### Pressure required for a given mean nearest-neighbour distance of CuAuPd2Sn2 (P-3m1)

Calculations with PET-OMat-S in UPET were used to establish at which pressure the mean nearest-neighbour distance of CuAuPd2Sn2 (P-3m1) comes to 2.6874 Å, with a tolerance of 0.0030 Å. The runs are restricted to the settings 0, 2.5, 5, 7.5 and 10 GPa.

Starting at 0 GPa gave 2.7527 Å.

Because pressure usually brings the atoms closer together, a result that is too high indicates on which side the next setting lies. 2.5 GPa was therefore run, giving 2.7333 Å.

From a straight line through the last two points, the target is expected at approximately 8.4 GPa, so the nearest available setting, 7.5 GPa, was used next, giving 2.7008 Å.

Joining the last two results by a straight line puts the target at roughly 9.6 GPa. At 10 GPa, the nearest available setting, the result was 2.6867 Å.

This lies within the tolerance, and the search was completed.